Which biaxial strain in the (111) plane brings the mean nearest-neighbour distance of CaTe (rock salt) to 3.1577 Å, within 0.0020 Å? Calculations with TPSS in VASP can answer this. Runs are possible at -3, -2, -1 and 0 % and at no other settings.

At -1 %, the calculation gives 3.1814 Å. Because stretching a crystal usually moves its atoms apart, and the current value is too high, the appropriate next step is -2 %. The run there gives 3.1692 Å. Linearly, the target would be reached at about -2.9 %. The nearest setting available is -3 %, and it yields 3.1572 Å. This lies within the tolerance, so the search ends here.